In this section I look among 9 films with (11-20) faces for one whose ionisation energy is 4.81 eV, to within 0.04 eV. Each candidate was calculated in turn with PBEsol, using GPAW. I did not relax the structures with the method used for the properties but beforehand, with PBE. From earlier calculations, the band gap of each candidate is already known. I list these values in the following table.

```
candidate         crystal structure             film  band gap (eV)
Cd3SeS2(11-20)                 P3m1            6.4 Å            1.7
MgZnO2(11-20)                  P3m1            8.2 Å            2.0
MnCdSe2(11-20)                  R3m            8.6 Å            0.5
ZnCdO2(11-20)                  P3m1            5.2 Å            1.1
GaInAs2(11-20)                  R3m            8.4 Å            0.9
GaIn2SbP2(11-20)               P3m1            4.3 Å            1.6
AlGa2P3(11-20)                 P3m1            7.8 Å            1.3
Mg4SiGe(11-20)                 R-3m            9.0 Å            0.4
SiC(11-20)                 wurtzite  6.2 Å, H-capped            3.3
```

To choose among the candidates, I rely on a trend seen in earlier results for films with (11-20) faces: where the band gap is larger, the ionisation energy is mostly higher as well.

The first candidate is GaIn2SbP2(11-20), with an ionisation energy of 5.21 eV. This is too high, so I turned to a crystal with a smaller band gap: GaInAs2(11-20), whose band gap is 0.9 eV. It gives 5.00 eV. As the value is too high, I went on to MnCdSe2(11-20), whose band gap of 0.5 eV is smaller. The calculation gives 4.88 eV. Too high. The next choice is therefore Mg4SiGe(11-20), with a smaller band gap of 0.4 eV. Its result is 3.87 eV. In all, I made four runs in this search. On the evidence of those runs and of the rule by which candidates were chosen, the crystal I was seeking should have a band gap between 0.4 eV and 0.5 eV, but no candidate left untried lies in that interval. The closest value among my results was 4.88 eV, obtained for MnCdSe2(11-20).